# Finding the share of Sb replaced by As that gives AlSb (wurtzite) a chosen volume per atom

Our goal is a volume per atom of 28.966 Å³ for AlSb (wurtzite), within 0.300 Å³, and the setting we can change is the share of Sb replaced by As. We find it by running PBEsol calculations in Quantum ESPRESSO. Only the following settings are open to us for calculations: 0, 16.7, 66.7, 83.3 and 100 %. Any answer must come from one of these.

To start, we run the calculation at 16.7 %. It gives 27.969 Å³. The value is below the target. With only one result, we do not yet know which direction raises it, so we try 66.7 % next and get 24.793 Å³. If we draw a straight line through the last two results, it meets the target at roughly 1 %. We take the closest available setting, 0 %, and get 29.098 Å³. Because this is within the tolerance, the search is finished after three runs.

For reference, here are all the runs from this example, listed in the order they were made.

```
share replaced (%)  volume per atom (Å³)
16.7                              27.969
66.7                              24.793
0                                 29.098
```